Which of 11 films that contain sulfur reaches an ionisation energy of 5.155 eV, within 0.060 eV? To answer this, the ionisation energy is calculated with rev-vdW-DF2 in CP2K 2026.2, one candidate after another. Before these calculations were carried out, the crystal structures had been relaxed with a different method, PBE.

The table below gives the band gap of the candidates, taken from earlier calculations.

```json
[
  {"candidate": "TaAgS3(110)", "crystal structure": "Cmcm", "film": "6.6 Å", "band gap (eV)": 0.4},
  {"candidate": "ZrHfSO3(010)", "crystal structure": "–", "film": "10 Å, S at the surface", "band gap (eV)": 2.3},
  {"candidate": "Cd3TeS2(11-20)", "crystal structure": "P-3m1", "film": "8.0 Å", "band gap (eV)": 0.3},
  {"candidate": "ScInS3(10-10)", "crystal structure": "P6_3/mmc", "film": "7.2 Å", "band gap (eV)": 1.0},
  {"candidate": "Ge3TeSeS(010)", "crystal structure": "Cm", "film": "10.0 Å", "band gap (eV)": 0.7},
  {"candidate": "TlBiSeS(100)", "crystal structure": "C2/m", "film": "22.6 Å", "band gap (eV)": 0.6},
  {"candidate": "ZnHgS2(11-20)", "crystal structure": "P3m1", "film": "6.0 Å", "band gap (eV)": 1.7},
  {"candidate": "AgGaS2(110)", "crystal structure": "I-42d", "film": "6.1 Å", "band gap (eV)": 1.8},
  {"candidate": "ReMoTe2S2(110)", "crystal structure": "Imm2", "film": "10.2 Å", "band gap (eV)": 0.2},
  {"candidate": "Na3AsS4(001)", "crystal structure": "P-42_1c", "film": "18.0 Å", "band gap (eV)": 1.6},
  {"candidate": "Zn3Cd2S5(11-20)", "crystal structure": "R3m", "film": "7.9 Å", "band gap (eV)": 2.0}
]
```

Previous results for films that contain sulfur suggest a common trend: where the band gap is larger, the ionisation energy is mostly higher as well, and the search draws on this. Starting with ZrHfSO3(010), the calculation gives an ionisation energy of 7.243 eV. The result lies above the target, so the next candidate should have a smaller band gap. This is TaAgS3(110), whose band gap is 0.4 eV, and it yields 5.539 eV. With the value too high, the next choice is ReMoTe2S2(110), which has a smaller band gap of 0.2 eV and gives 4.729 eV. Drawing a straight line through the two most recent results places the target near a band gap of 0.3 eV, so Cd3TeS2(11-20), the closest of those left at 0.3 eV, is calculated next and yields 5.161 eV. The target is met by Cd3TeS2(11-20), whose value of 5.161 eV was reached after four runs.